Among 10 crystals that contain aluminium, we look for one whose band gap equals 7.1 eV, within 0.1 eV, calculating one candidate after another with HSE06 in the unnamed plane-wave code. A relaxation with PBE precedes these calculations and supplies the crystal structures. The mean atomic mass of each candidate is already known and appears in the table below.

\begin{tabular}{lrr}
\hline
candidate & structure & mean atomic mass (u) \\
\hline
YAl2GaN4 & I4/mmm & 34 \\
Al2O3 & Pbcn & 20 \\
Al4SbAsP2 & R3m & 46 \\
Al3Ga2P5 & I-4m2 & 38 \\
ScAl2InN4 & P3m1 & 34 \\
AlBiO3 & cubic perovskite & 57 \\
ScAlN2 & Pmc2\_1 & 25 \\
InAlN2 & P4/nmm & 42 \\
GaAlN2 & R-3m & 31 \\
Al2In6PN7 & Cm & 54 \\
\hline
\end{tabular}

Among crystals that contain aluminium, a higher mean atomic mass mostly goes with a smaller band gap, according to earlier results. The search uses this to choose among the candidates.

For the first candidate, GaAlN2, the calculation yields a band gap of 3.5 eV.

Too low, so we turn to Al2O3, whose mean atomic mass of 20 u is lower. It gives 7.1 eV.

This crystal is the one the search looks for, so the search ends here.